Crystals that contain vanadium: selection by shear modulus

Which of 14 crystals that contain vanadium has a shear modulus of 112.7 GPa, within 6.0 GPa? To answer this, the shear modulus is computed with PET-OMat-S, using UPET, for one candidate at a time. From earlier calculations, the formation energy is known for every candidate. The values are shown below.

| candidate | formation energy (eV/atom) |
|---|---|
| Zr2VIr3Si3 (Amm2) | −0.93 |
| VMn3Fe4Co4Si4 (P-43m) | −0.43 |
| Hf2VC3 (Immm) | −0.73 |
| Zr3VRuMoSi3 (Pm) | −0.75 |
| ScV2IN2 (P-6m2) | −0.76 |
| V2W3 (C2/m) | −0.06 |
| VCoSi2 (Pmmm) | −0.34 |
| TaVNi6 (Pmm2) | −0.29 |
| Hf2VC3 (I4/mmm) | −0.71 |
| Hf2NbVN4 (Cm) | −1.43 |
| ZrHfV4H8 (I-4) | −0.33 |
| V6GaPb (Pm-3) | 0.04 |
| HfVCN (P4/mmm) | −0.96 |
| VAg8 (I4/mmm) | 0.14 |

Earlier results for crystals that contain vanadium indicate that the formation energy and the shear modulus mostly move in opposite directions. Candidates with a higher formation energy are therefore expected to have a lower shear modulus.

For the first candidate, ZrHfV4H8, the calculated shear modulus is 61.6 GPa. The value falls short of the target. The next choice is ScV2IN2, which has a lower formation energy of −0.76 eV/atom, and the calculation gives 74.6 GPa. This is too low, so the next candidate should have a lower formation energy: HfVCN, with −0.96 eV/atom. It gives 176.5 GPa. This is too high, so the next candidate should have a higher formation energy: Zr2VIr3Si3, with −0.93 eV/atom. It gives 94.3 GPa. The search ended without a match. Judging from the results so far and the rule that guided the search, the sought crystal should have a formation energy between −0.96 eV/atom and −0.93 eV/atom, but none of the untried candidates falls in that range. The closest result, 94.3 GPa, belonged to Zr2VIr3Si3.